### Screening crystals that contain titanium for a target mean nearest-neighbour distance

The aim is to find, among 10 crystals that contain titanium, one with a mean nearest-neighbour distance of 2.3190 Å within 0.0300 Å. Candidates are calculated one by one using PET-OMat-S in UPET.

The table below gives the known mean atomic mass of every candidate.

```
candidate,structure,mean atomic mass (u)
TiCdN2,R-3m,47
Zr2TiAl,Heusler,64
TiCoF6,Fm-3m,28
Ti2CuS4,spinel,41
TiSiC2,Pm,25
Ti3SiO8,P2/m,25
ZrTiCo4Si4,C2/m,49
TiTaV2C4,C2/m,47
Ti2Ru2CN,I-4m2,54
TiNi,P4/mmm,53
```

Among crystals that contain titanium, a higher mean atomic mass has mostly gone with a larger mean nearest-neighbour distance in earlier results. The search uses this to decide which candidate to try.

The calculation for TiNi, the first candidate, yields a mean nearest-neighbour distance of 2.6019 Å. Since the value is too high, Ti2CuS4 is tried next because of its lower mean atomic mass of 41 u. Its result is 2.3093 Å. That matches the target within the tolerance, and the search stops.